Shear strain between [100] and [010] needed for a given mean nearest-neighbour distance in Hf2TiNiSi4 (Pm)

Calculations with PET-MAD-S 1.6, run in UPET 0.3.1, were used to find the shear strain between [100] and [010] that brings the mean nearest-neighbour distance of Hf2TiNiSi4 (Pm) to 2.4360 Å, allowing a deviation of 0.0010 Å. Calculations for this entry are available only at 0, +1.8, +3.6 and +5.4 %.

The search begins at 0 %, where the result is 2.4419 Å. Too high at the extreme setting, so the next run moves inward. At +1.8 % the result is 2.4355 Å. The value is close enough to the target of 2.4360 Å, which ends the search after two runs. If one interpolates between the runs, the point where the value is exactly 2.4360 Å lies near +1.66 %.